### A search among crystals of space group Pm-3n for a given density

Which of 16 crystals of space group Pm-3n has a density of 3.6 g/cm³, within 0.4 g/cm³? The density is calculated with r2SCAN in VASP 6.6.1, one candidate at a time. Known values of mean atomic mass for all candidates:

```
candidate  mean atomic mass (u)
C                         12.01
Pd                       106.42
As                        74.92
In                       114.82
Ru                       101.07
Ge                        72.63
Os                       190.23
Al                        26.98
Nb3Pb                    121.48
La                       138.91
Nb3Sn                     99.36
VGe3                      67.21
Ba                       137.33
HfAs3                    100.81
S                         32.06
Tl                       204.38
```

The search draws on a trend seen earlier for crystals of space group Pm-3n: a higher mean atomic mass mostly comes with a higher density.

1. First, Al is calculated. Its density is 2.8 g/cm³.
2. Since the value is below the target, the next candidate has a higher mean atomic mass: S at 32.06 u, giving 3.2 g/cm³.

The search ends with S, whose value of 3.2 g/cm³ is within tolerance.